Here we have 9 crystals that contain potassium, and we want the one whose band gap is 1.196 eV, within 0.100 eV. We'll compute band gap candidate by candidate with PBE+D3(BJ) in CP2K 2026.2. Let's start from what we have: the formation energy of every candidate, known from earlier calculations.

| candidate | structure | formation energy (eV/atom) |
|---|---|---|
| KIF2 | R-3m | -1.92 |
| K2AlInTe4 | I-42m | -0.76 |
| K8SeO3 | Pm-3m | -1.08 |
| K4SrSe2F2 | P4/mmm | -1.69 |
| KNa2SbCl6 | P4/m | -1.44 |
| CsKNa2 | P4/mmm | 0.04 |
| CsK3 | P4/mmm | 0.01 |
| K2BaS2 | P-3m1 | -1.59 |
| K5CuSb2 | R-3m | -0.35 |

So to pick the next candidate, we lean on what earlier results show for crystals that contain potassium: those with a higher formation energy mostly have a smaller band gap.

The first candidate is KIF2, which gives 2.403 eV. Since the result is above the target, we pick K8SeO3 with its higher formation energy of -1.08 eV/atom. That gives 1.576 eV. A linear estimate from the last two runs points to a formation energy of around -0.69 eV/atom. So next is K2AlInTe4, at -0.76 eV/atom, and the result is 1.194 eV. That's within the tolerance of the target, so we have found our crystal.